The task is to determine at which biaxial strain in the (0001) plane the volume per atom of Mg2ZnO3 (P-3m1) comes to 11.25 Å³ within 0.02 Å³. Each run is a rigid-ion Morse calculation in LAMMPS. Runs are available only at -1, 0, +1 and +2 %, and no intermediate settings may be used.

Our first run is made at 0 %, and it gives 11.11 Å³.
So far the value is too low. Since stretching a crystal usually gives it more volume, the next setting should lie on the side that corrects this, and we therefore try +1 %, which gives 11.26 Å³.
The result is within the tolerance of the target, so we stop here, having made two runs.
By interpolation between the runs, the exact target of 11.25 Å³ corresponds to about +0.93 %.